# Finding the thickness of a film with (110) faces at which GaP (zinc blende) reached the band gap we wanted

We used CP2K with LDA to work out which thickness of a film with (110) faces gave GaP (zinc blende) a band gap of 0.99 eV, allowing 0.02 eV either way. Only the settings 3.9, 7.8, 11.7 and 15.6 Å are admissible for the calculations.

To begin with we ran at 15.6 Å, and the result was 0.96 eV.

That first run, at the outermost setting, gave a value that was too low. Nothing lay past it, so we went the other way to 11.7 Å, and the result was 1.00 eV.

This was close enough to 0.99 eV, so no further runs were needed.